### Selecting from crystals of space group C222 by Young's modulus

The task is to find, among 8 crystals of space group C222, a crystal with a Young's modulus of 197.33 GPa within 6.00 GPa. We use rigid-ion Morse in LAMMPS and treat the candidates one by one. Earlier calculations give the mean nearest-neighbour distance of each candidate, as the following table lists.

\begin{tabular}{lr}
\hline
candidate & mean nearest-neighbour distance (Å) \\
\hline
ZrGe2SnO8 & 1.91 \\
Ti2SnO6 & 1.79 \\
Ti2GeO6 & 1.74 \\
Zr2GeO6 & 1.84 \\
ZrTi3O8 & 1.93 \\
Zr3TiO8 & 2.02 \\
Ti3SnO8 & 1.92 \\
Zr2TiSnO8 & 2.01 \\
\hline
\end{tabular}

Earlier results for crystals of space group C222 show that those with a larger mean nearest-neighbour distance mostly have a higher Young's modulus. This guides the choice of candidates.

For Ti2SnO6, our first candidate, the calculation yields 36.86 GPa.

The value lies below the target. We therefore choose Zr2TiSnO8, with a larger mean nearest-neighbour distance of 2.01 Å, and obtain 191.62 GPa.

The result meets the target of 197.33 GPa, so this crystal is the one sought.